We look among 8 crystals with the rock-salt structure that contain tellurium for one with a lattice parameter a of 6.16 Å, to within 0.03 Å. Each candidate is calculated separately with WC in Quantum ESPRESSO.

The table below gives the known mean atomic mass of each candidate.

<table>
<tr><th>candidate</th><th>mean atomic mass (u)</th></tr>
<tr><td>CaTe</td><td>84</td></tr>
<tr><td>BeTe</td><td>68</td></tr>
<tr><td>MgTe</td><td>76</td></tr>
<tr><td>ZnTe</td><td>96</td></tr>
<tr><td>SrTe</td><td>108</td></tr>
<tr><td>YTe</td><td>108</td></tr>
<tr><td>InTe</td><td>121</td></tr>
<tr><td>LaTe</td><td>133</td></tr>
</table>

We rely on a trend seen earlier for crystals with the rock-salt structure that contain tellurium: where the mean atomic mass is higher, the lattice parameter a is mostly larger as well. This helps decide which candidate comes next.

Starting with ZnTe, we obtain 5.66 Å. Too low. We move to a crystal with a higher mean atomic mass, namely InTe (121 u), which gives 6.17 Å. That meets the requirement, and this crystal is the one the search was after. The search took two runs.